We searched among 9 crystals that contain calcium for one with a bulk modulus of 47.3 GPa, within 3.0 GPa, calculating the bulk modulus with MACE-MPA-0 in MACE for one candidate at a time. The candidates and their formation energy, taken from earlier calculations, are summarised in the following table.

| candidate | formation energy (eV/atom) |
|---|---|
| CaMn2Ga2 (I4/mmm) | −0.171 |
| Ca2ZnO3 (Immm) | −2.502 |
| Ca2GeO4 (Pbam) | −2.596 |
| Ca2LiGaO4 (P4/mmm) | −2.257 |
| CaHfO2 (R3m) | −2.618 |
| Ca3SnSe4 (Pmmm) | −1.620 |
| Ca4ZnO5 (I4/mmm) | −2.732 |
| CsRbCa2Y2Te6 (Amm2) | −1.352 |
| CaZn5CdFe5 (P3m1) | 0.087 |

Since earlier results for crystals that contain calcium show that a lower bulk modulus is mostly found where the formation energy is higher, the search was directed accordingly.

The initial calculation, for Ca4ZnO5, gives 111.0 GPa.

The value exceeds the target, and we therefore selected CsRbCa2Y2Te6, whose formation energy of −1.352 eV/atom is higher. Its calculation gives 15.8 GPa.

A straight line through the last two results puts the target at a formation energy of about −1.809 eV/atom. Of the candidates left, Ca3SnSe4 comes nearest, with −1.620 eV/atom. It gives 46.3 GPa.

This candidate is accordingly the crystal in question, which brought the search to an end.